Which pressure gives AlCo (CsCl type) a product of resistivity and mean free path of 16.643 ×10⁻¹⁶ Ω m²? A result within 0.040 ×10⁻¹⁶ Ω m² counts as a hit. Runs are made with vdW-DF-cx in VASP. Only a fixed set of settings is available. These are 0, 5, 10 and 15 GPa.

The first run is at 0 GPa. It gives 17.160 ×10⁻¹⁶ Ω m². The first run sits at one end of the available settings. Its value is too high. Settings on one side remain to be tried. Next comes 10 GPa, with a result of 16.647 ×10⁻¹⁶ Ω m². This result matches 16.643 ×10⁻¹⁶ Ω m² within the tolerance. So the search is complete.